**Finding the share of N replaced by P at which KNaPbN2 (P-4m2) attains a target lattice parameter c**

Calculations with Quantum ESPRESSO at the PBE level were used to find the share of N replaced by P for which the lattice parameter c of KNaPbN2 (P-4m2) lies within 0.10 Å of 7.01 Å. I could run the calculations only at the following settings: 0, 25, 50, 75 and 100 %.

The starting point was 50 %, where the value came out as 7.41 Å. Too high a value and no indication of direction led to a second run, at 75 %, which yielded 7.45 Å. That step took the value away from the target. The next run was at 25 %, on the opposite side, and gave 6.76 Å. This search found no suitable setting. For the neighbouring settings 25 % and 50 %, the results lie on either side of 7.01 Å, each outside the tolerance. I take 25 %, at 6.76 Å, as the closest, and linear interpolation suggests about 35 %.